**Adjusting the strain along [0001] under uniaxial stress to reach a set maximum zone-centre phonon frequency without LO shift in NbAl5 (P6_322)**

At which strain along [0001] under uniaxial stress does the maximum zone-centre phonon frequency without LO shift of NbAl5 (P6_322) come to 365.85 cm⁻¹, within 2.00 cm⁻¹? This was determined from PBE calculations performed in the unnamed code. Runs are available at -1.6, -0.8, 0, +0.8 and +1.6 % and at no other settings.

An initial calculation at −1.6 % returned 375.37 cm⁻¹. An extreme setting was used for the first run, and its value exceeded the target. The remaining candidates therefore all lay to one side of it. Moving to 0 % gave 358.19 cm⁻¹.

A straight line through the last two points reaches the target at about −0.71 %. The nearest available setting is −0.8 %, which gave 366.82 cm⁻¹. With this value inside the tolerance, the search was concluded.